# Tuning the density of Sr2TiTaO6 (P4/mmm) by biaxial strain in the (001) plane

We look for the biaxial strain in the (001) plane that brings the density of Sr2TiTaO6 (P4/mmm) to 6.65 g/cm³, within 0.01 g/cm³, calculating each setting with PBEsol in VASP 6.6.1. Only the settings -0.75, 0, +0.75 and +1.5 % are available, so the search is limited to these values.

Run one is at +1.5 %. It gives 6.50 g/cm³.

So far the result is too low. We know that stretching a crystal usually lowers its density, so the next run uses 0 %. It gives 6.65 g/cm³.

This is within the tolerance, so the search ends here.